The task was to determine the thickness of a film with (11-20) faces that brings the electron affinity of MgCd3Te2Se2 (P3m1) to 4.12 eV within 0.04 eV. I used PBEsol in GPAW for this. All structures had first been relaxed with PBE, and the calculations were made on those. Please keep in mind that the runs are restricted to 4.5, 6.8, 9 and 11.3 Å.

At 9 Å, the first calculation gave 4.02 eV. Since the value was too low and the direction was not yet known, I made a second run at 11.3 Å, obtaining 4.13 eV. With this result the target is met within the tolerance, after two runs.